Ionisation energy of films with (001) faces: search for a target value

Among 11 films with (001) faces, one with an ionisation energy of 9.042 eV, to within 0.100 eV, is sought. Each candidate is calculated in turn with PBE in the unnamed plane-wave code. The table lists the band gap of each candidate from earlier calculations.

```json
[
  {"candidate": "MgGeO3(001)", "crystal structure": "C2/m", "film": "22.9 Å", "band gap (eV)": 1.4},
  {"candidate": "Sc3Al2N5(001)", "crystal structure": "–", "film": "11 Å, Al at the surface", "band gap (eV)": 0.3},
  {"candidate": "MnMoO4(001)", "crystal structure": "P2/c", "film": "9.9 Å", "band gap (eV)": 0.9},
  {"candidate": "CdAs(001)", "crystal structure": "Pbca", "film": "4.1 Å", "band gap (eV)": 1.1},
  {"candidate": "ZnSnO3(001)", "crystal structure": "C2/m", "film": "15.3 Å", "band gap (eV)": 1.7},
  {"candidate": "AgReO4(001)", "crystal structure": "I4_1/a", "film": "14.5 Å", "band gap (eV)": 2.4},
  {"candidate": "SiO2(001)", "crystal structure": "P4_2/mnm", "film": "8.1 Å", "band gap (eV)": 2.4},
  {"candidate": "LiBr(001)", "crystal structure": "rock salt", "film": "16.5 Å", "band gap (eV)": 4.9},
  {"candidate": "CO2(001)", "crystal structure": "P4_12_12", "film": "4.2 Å", "band gap (eV)": 5.2},
  {"candidate": "GeSn(001)", "crystal structure": "Pmma", "film": "6.3 Å, H-capped", "band gap (eV)": 0.6},
  {"candidate": "Zr3HfO8(001)", "crystal structure": "Immm", "film": "6.9 Å", "band gap (eV)": 3.7}
]
```

For films with (001) faces, earlier results link the band gap to the ionisation energy: where the band gap is larger, the ionisation energy is mostly higher. The choice of candidates follows this.

1. First, GeSn(001) is calculated: 4.959 eV.
2. Since the value is below the target, CO2(001) is chosen for its larger band gap of 5.2 eV. Its result is 9.013 eV.

This is the crystal that was looked for, and the search ends.